The aim here is to find the biaxial strain in the (0001) plane at which the minimum direct gap of Ga3InTe2Se2 (P3m1) reaches 0.46 eV, within 0.02 eV. The calculations use PBE+D4 in VASP. The settings available for the runs were -2.4, -1.6, -0.8 and 0 %, and no others.

Starting with 0 %, we get 0.35 eV.

Because the starting setting was already at the edge of the range, a result that is too low leaves the search with only one direction to move in. Trying −1.6 % next gives 0.59 eV.

A linear estimate from the last two runs puts the target near −0.73 %, so we run at −0.8 %, the closest setting available, and get 0.46 eV.

That is close enough to the target of 0.46 eV, and the search stops after three runs.

Below is the full list of runs from this part of the work, in chronological order.

```
strain (%)  minimum direct gap (eV)
0                              0.35
−1.6                           0.59
−0.8                           0.46
```